### The strain along [001] under uniaxial stress at which BiClO (P4/nmm) reaches the wanted uniaxial stress

We looked for the strain along [001] under uniaxial stress that brings the uniaxial stress of BiClO (P4/nmm) to -0.87 GPa, with a tolerance of 0.10 GPa, using LDA in SIESTA. The runs were limited to -2, -1, +1 and +2 %, so no other settings were available to us.

We started at +1 % and got 0.69 GPa. So far the value is too high. We know that more stretching needs more tensile stress, so the next step was -2 %, which gave -1.60 GPa. Drawing a straight line through the last two results puts the target near -1.0 %, so we ran the closest available setting, -1 %, and got -0.81 GPa. This meets the target of -0.87 GPa within the tolerance, which ends the search.

For reference, the following table collects every run described above in the order they were done.

```
strain (%)	uniaxial stress (GPa)
1	0.69
-2	-1.60
-1	-0.81
```